We want the strain along [0001] under uniaxial stress at which TiCrN2 (P3m1) has a volume per atom of 11.524 Å³, to within 0.004 Å³. The runs below use PBE in VASP. For this question, the choice is limited to -1.5, -0.75, 0, +0.75 and +1.5 %, since those are the only settings at which runs are possible.

We start at -1.5 %. This gives 11.439 Å³. The current value is too low, and stretching a crystal usually gives it more volume. This points to 0 % as the next setting. The run gives 11.490 Å³.

Fitting a straight line to the last two runs gives about +1.00 %. The nearest available setting, +0.75 %, yields 11.512 Å³. From a linear estimate through the last two points, the target should be reached at roughly +1.16 %. Running at the nearest setting, +1.5 %, gives 11.530 Å³. This search finds no acceptable setting. The results for the adjacent settings +0.75 % and +1.5 % lie on either side of 11.524 Å³, and both fall outside the tolerance. +1.5 % is closer, with 11.530 Å³. By linear interpolation, the target corresponds to roughly +1.25 %.